To find out which share of La replaced by Lu gives LaTe3 (single layer) a film height of 9.49 Å, within 0.03 Å, we carry out a series of SevenNet-0 calculations in SevenNet 0.13.0. Calculations are available only at the following settings: 0, 25, 50, 75 and 100 %.

The search opens with a run at 75 %, which gives 9.08 Å. Since the result is too low and one point says nothing about the trend, we add a run at 25 %. It gives 9.35 Å.

The last step went the right way but not far enough, so we go on to 0 %, which gives 9.49 Å. Since this agrees with 9.49 Å within the tolerance, the search is complete after three runs.

For reference, all of the runs discussed so far are collected in the following table in the order in which they were made.

```
share replaced (%),height (Å)
75,9.08
25,9.35
0,9.49
```